Here the target is a density of 6.56 g/cm³ for BaSr2Ru3O9 (P4/mmm), within 0.01 g/cm³, and the quantity we vary is the biaxial strain in the (100) plane. Calculations are done with MACE-MPA-0 in MACE. Keep in mind that calculations are available only at -1, -0.5, 0, +0.5 and +1 %, so the answer has to be one of these settings.

The calculation at -1 % comes out at 6.59 g/cm³. So far the result is too high. Recall that stretching a crystal usually lowers its density. Following that, we try -0.5 % next and obtain 6.56 g/cm³. The result lies within the tolerance, and we are done.